At which share of Hf replaced by Ti does Hf4ZnAu (C2/m) reach a lattice parameter b of 3.1366 Å, within 0.0090 Å? PBEsol calculations in Quantum ESPRESSO 7.5 answer this. Runs can be made at 0, 25, 50, 75 and 100 % only.

The first run, at 50 %, gives 3.1118 Å.

This is too low. To find the direction, a second run at 25 % gives 3.1560 Å. Between neighbouring settings 25 % and 50 % the result passes 3.1366 Å without coming within the tolerance. Best: 25 %, 3.1560 Å. Interpolated estimate: about 36 %.